C-axis product of resistivity and mean free path across crystals of space group P6/mmm: locating a match

The search covers 10 crystals of space group P6/mmm. Goal: a c-axis product of resistivity and mean free path of 9.90 ×10⁻¹⁶ Ω m², within 0.70 ×10⁻¹⁶ Ω m². Each candidate is run separately with PBE in VASP. Below, the volume per atom of each candidate, taken from earlier calculations.

| candidate | volume per atom (Å³) |
|---|---|
| TaC2 | 9.23 |
| YB2 | 12.08 |
| ScB2 | 10.07 |
| VP2 | 13.07 |
| LaGa2 | 24.12 |
| HfC2 | 9.65 |
| ZrAl2 | 18.14 |
| TaGa2 | 16.38 |
| YGa2 | 21.15 |
| SrGa2 | 26.32 |

Earlier results for crystals of space group P6/mmm show that a larger volume per atom mostly goes with a larger c-axis product of resistivity and mean free path. This guides the choice.

SrGa2 comes first, with a c-axis product of resistivity and mean free path of 34.05 ×10⁻¹⁶ Ω m². To bring the value down, the next candidate has a smaller volume per atom: HfC2 (9.65 Å³). It returns 10.18 ×10⁻¹⁶ Ω m². The search ends here, after two runs. This crystal is the one sought.